# A step-by-step screen of films that contain silicon for a wanted work function

Suppose we need a crystal with a work function of 4.754 eV, within 0.020 eV, and we have 12 films that contain silicon to choose from. The work function is calculated with PBE in CP2K 2026.2, one candidate at a time.

The table below lists the mean nearest-neighbour distance of all candidates, taken from calculations done earlier.

| candidate | crystal structure | film | mean nearest-neighbour distance (Å) |
|---|---|---|---|
| WSiGe(110) | I4mm | 9.2 Å | 2.5594 |
| TiNbSi4(110) | F222 | 8.3 Å | 2.5160 |
| VSi2(0001) | P6_422 | 6.3 Å | 2.4895 |
| TiIrSi2(100) | Pmn2_1 | 7.9 Å | 2.4513 |
| CoPtSi4(101) | P4/mmm | 12.8 Å | 2.3489 |
| TiPdSi2(001) | P2_1/m | 13.7 Å | 2.4438 |
| NiSi(100) | – | 10 Å, Si at the surface | 2.2789 |
| TiSi2(001) | – | 7 Å, Si at the surface | 2.4689 |
| WMoSi2Ge2(010) | Amm2 | 4.6 Å | 2.5456 |
| TaSiAs(0001) | – | 9 Å, As at the surface | 2.6018 |
| CoNi2RuSi4(110) | – | 8 Å, Co at the surface | 2.4014 |
| PtSi(001) | Pnma | 15.0 Å | 2.4261 |

Earlier work on films that contain silicon shows a trend that helps here, since a larger mean nearest-neighbour distance tends to come with a smaller work function. Following this trend, we can pick the next candidate more sensibly.

For TiSi2(001), the first candidate, the result is 4.562 eV.

This is too low, so we next try a crystal with a smaller mean nearest-neighbour distance: CoNi2RuSi4(110), whose mean nearest-neighbour distance is 2.4014 Å. It gives 4.844 eV.

A linear estimate from the last two results gives a mean nearest-neighbour distance of about 2.4229 Å. The closest remaining candidate is PtSi(001), at 2.4261 Å. The result is 4.760 eV.

So this is the crystal we were looking for, with a result close enough to 4.754 eV. The search took three runs.